At which biaxial strain in the (0001) plane does the volume per atom of Zr4AlInN2 (P-6m2) reach 16.86 Å³, within 0.04 Å³? We answer this with PBEsol calculations in VASP. The available settings are -2, -1, 0, +1 and +2 %. No other settings can be run.

Starting at 0 % yields 16.58 Å³. Because stretching a crystal usually gives it more volume, a result that is too low calls for a move toward +1 %. That run gives 16.78 Å³.

Still short of the target. We go on to +2 %, which gives 16.99 Å³. The search ends without a match. The target of 16.86 Å³ falls between the results for +1 % and +2 %, but both miss the tolerance. +1 % comes closest, at 16.78 Å³. Linear interpolation gives about +1.4 % for the target.